Among 11 crystals that contain oxygen, one is sought whose band gap equals 3.37 eV within 0.08 eV. Each candidate is calculated in turn with AM05 in ABINIT. The atomic positions and cell shapes were optimized in advance with another method, PBE.

Each candidate's mean atomic mass is known beforehand and appears in the following table.

```
candidate                  mean atomic mass (u)
NbPO5 (P4/nmm)                             29.1
TiO2 (P3_221)                              26.6
KNbO3 (R3m)                                36.0
SiO2 (rutile)                              20.0
Ge3SnO8 (Cmmm)                             38.7
Sr2HfTiO6 (P4/mmm)                         49.8
HfTeO4 (Cmmm)                              61.7
ZrGeO3 (cubic perovskite)                  42.4
Hf3SnO8 (Cmmm)                             65.2
GeO2 (P4_12_12)                            34.9
CaTi2PbO6 (P4/mmm)                         43.9
```

Earlier results for crystals that contain oxygen show that those with a higher mean atomic mass mostly have a smaller band gap. This guides the choice of candidates.

The calculation for Ge3SnO8, the first candidate, gives 0.83 eV. This is too low, so the next candidate should have a lower mean atomic mass: SiO2, with 20.0 u. It gives 5.01 eV. A straight line through the last two results places the target at a mean atomic mass of about 27.3 u. Of the remaining candidates, TiO2 comes nearest, with 26.6 u, and it gives 3.34 eV. Since this result is within the tolerance of the target value, the search among the candidates is complete.